For Sn2SO (single layer), we need the biaxial strain in its plane at which its minimum direct gap comes to 1.801 eV within 0.010 eV. We find it with RPBE runs in Quantum ESPRESSO 7.5. Prior to these calculations, each structure was relaxed using PBEsol. The available settings are -2, -1, 0, +1 and +2 %, and runs are limited to these.

Starting at 0 %, the calculation yields 1.625 eV. This lies below the target. A second run at +2 % sets the direction and gives 1.794 eV. That is close enough to the target of 1.801 eV, and the search stops here.